Suppose we want the band gap of NbVO5 (Pmn2_1) to be 2.16 eV, give or take 0.04 eV. What thickness of a film with (100) faces is needed? Calculations with PBE, using VASP, will tell us. You cannot pick any setting you like, though. A run can be carried out at 3.7, 5.6, 7.4 and 9.3 Å only.

The first run, at 7.4 Å, gives 2.06 eV.

The value is too low, but with only one run we do not yet know which direction to take. A second run at 5.6 Å gives 2.17 eV.

The result is close enough to the target value of 2.16 eV, so no further runs are needed.